Which share of Se replaced by S gives PbSe (rock salt) the lattice parameter a we want?

The task is to find the share of Se replaced by S at which PbSe (rock salt) has a lattice parameter a of 5.931 Å, within 0.010 Å. I use PBEsol in Quantum ESPRESSO for the calculations. Runs are available at 0, 25, 50, 75 and 100 % and at no other setting.

Starting at 50 %, I obtain 6.007 Å. Too high, but from one point I do not know which way to move. A second run at 100 % gives 5.903 Å. Drawing a straight line through the last two results, I expect the target near 87 %. I run the closest available setting, 75 %, and get 5.956 Å. The search ends without a match. The target of 5.931 Å lies between the results for 75 % and 100 %, which are neighbours, yet both miss the tolerance. I report 75 % as the closest, with 5.956 Å. Interpolating linearly between the two gives about 87 %.